The workflow calculates the density of 8 crystals that contain titanium, one at a time. It stops when a result lies within 0.1 g/cm³ of 7.1 g/cm³. The calculations use PET-OMat-S in UPET. The search uses the known mean atomic mass of each candidate, given below.

| candidate | structure | mean atomic mass (u) |
|---|---|---|
| Ti4Nb4C5 | Cm | 47.9 |
| Ti2W3 | C2/m | 129.5 |
| Ti3SnO8 | Immm | 32.5 |
| BaCaTi2O6 | P4/mmm | 36.9 |
| TiNbMo2 | C2/m | 83.2 |
| Sc2Ti2O7 | C2/m | 27.1 |
| Ti2O3 | Pnma | 28.7 |
| ZrHf2TiO8 | Amm2 | 52.0 |

Earlier results for crystals that contain titanium show that those with a higher mean atomic mass mostly have a higher density. This guides the choice of candidates. The first calculation is for Ti2W3. The density is 13.3 g/cm³. The value is too high. ZrHf2TiO8 is calculated next, because its mean atomic mass of 52.0 u is lower. The result is 7.8 g/cm³. A straight line through the last two results puts the target at a mean atomic mass of about 42.1 u. Among the remaining candidates, BaCaTi2O6 comes nearest, at 36.9 u. It gives 4.9 g/cm³. The last two results define a straight line in mean atomic mass. This line meets the target near 48.4 u. Ti4Nb4C5 is nearest to that, at 47.9 u, and gives 6.1 g/cm³. The search is complete, and it did not find the wanted crystal. Its mean atomic mass should fall between 47.9 u and 52.0 u, given the results and the rule used to choose candidates. No remaining candidate falls there. The closest result, 7.8 g/cm³, belongs to ZrHf2TiO8. This took four runs in all.